The aim is to find the pressure at which the volume per atom of Os (hcp) reaches 13.993 Å³, to within 0.009 Å³. Calculations with r2SCAN in VASP are used for this. The choice of setting is confined to 0, 1.5, 3 and 6 GPa.

The first run, at 0 GPa, gives 14.044 Å³. So far the value is too high. It is known that pressure lowers the volume per atom. Accordingly, 1.5 GPa is tried next and gives 13.996 Å³. This is within the tolerance, so the search ends.